The target is a mean nearest-neighbour distance of 3.097 Å for Sn (I4_1/amd), within 0.001 Å. I varied the biaxial strain in the (110) plane and calculated each setting with PET-OMat-S in UPET 0.3.1. I can only run it at -0.5, 0, +0.5 and +1 %.

At 0 %, the first result is 3.094 Å. The current value is too low. The relevant fact here is that stretching a crystal usually moves its atoms apart. Following it, the next setting is +1 %. That run gives 3.100 Å. A linear estimate through the last two runs points to about +0.50 %. +0.5 % is the nearest setting available, and it gives 3.097 Å. This is close enough to 3.097 Å. The search ends after three runs.